The aim is to identify the pressure for which the density of CdSnO2 (P4mm) equals 7.03 g/cm³ to within 0.03 g/cm³. This is addressed by calculations with UPET at the PET-OMat-S+D3(BJ) level. Only the settings 0, 1.5, 3 and 4.5 GPa could be sampled in the runs.

At 0 GPa, a value of 6.59 g/cm³ is obtained. The last value was found to be too low. This points to the side of 1.5 GPa, because pressure raises the density, and a value of 6.83 g/cm³ was obtained with that setting.

Assuming a linear dependence between the last two points, the target would be reached at about 2.8 GPa. At 3 GPa, the nearest setting available, 7.04 g/cm³ is obtained. The target value, 7.03 g/cm³, is thus reached within the tolerance, and the search was stopped.